## Which biaxial strain in the (010) plane yields the wanted density for SiGeSn2O8 (Cmmm)

The density of SiGeSn2O8 (Cmmm) should come to 6.39 g/cm³, within 0.01 g/cm³. The biaxial strain in the (010) plane that achieves this is sought with rigid-ion Morse in LAMMPS. At -1.5, -1, -0.5 and 0 % a run is possible, and at no other setting.

At -1 %, the first result is 6.33 g/cm³. Because stretching a crystal usually lowers its density, a value that is too low calls for a move toward -1.5 %. There the result is 6.38 g/cm³. Close enough to 6.39 g/cm³. The search stops after two runs.